I look for the pressure at which the volume per atom of Be (hcp) comes to 7.82 Å³, within 0.02 Å³, using r2SCAN in the unnamed code. Runs were possible only at -2, -1, 0, 0.3, 0.7, 1.5, 3, 5, 7.5, 10 and 22.5 GPa, so the answer is limited to these settings.

My first run is at 0 GPa and yields 7.91 Å³.

So far the result is too high, and pressure lowers the volume per atom. I therefore tried 5 GPa next and got 7.61 Å³.

A linear estimate from the last two runs puts the target near 1.50 GPa, so I run at 1.5 GPa, the closest available setting. It gives 7.82 Å³.

This is within the tolerance, so I stopped after three runs.